**Screening crystals of space group Pm by formation energy**

The question: which of 15 crystals of space group Pm has a formation energy of -1.1632 eV/atom, within 0.0500 eV/atom? We calculate the formation energy with PBE in GPAW, one candidate at a time.

Earlier calculations give us the volume per atom of every candidate, listed below.

```
candidate,volume per atom (Å³)
BeGeAsP,19.097
Hf2TaNiSi4,15.690
Ta2PtWSi4,15.216
Ti3NbB4,10.863
Si5Sn3,25.713
Cd4TeSeS2,29.036
In2CuAg3Sn2,21.429
Ge6SnC,22.190
GaAuTeS,28.301
Ti3WSi4,14.688
ZrNb3Si4,16.036
Al4Sb2AsP,25.837
Zr4PdPt3Si4,16.558
Nb2AlCoS2,15.346
TaNbN2,10.905
```

Earlier results for crystals of space group Pm show that those with a larger volume per atom mostly have a higher formation energy. We use this to guide the choice. We begin with In2CuAg3Sn2, which gives 0.0325 eV/atom. The value is too high. Going to a smaller volume per atom, the next candidate is TaNbN2 at 10.905 Å³, giving -1.1534 eV/atom. That matches -1.1632 eV/atom within the tolerance, so this crystal is our answer.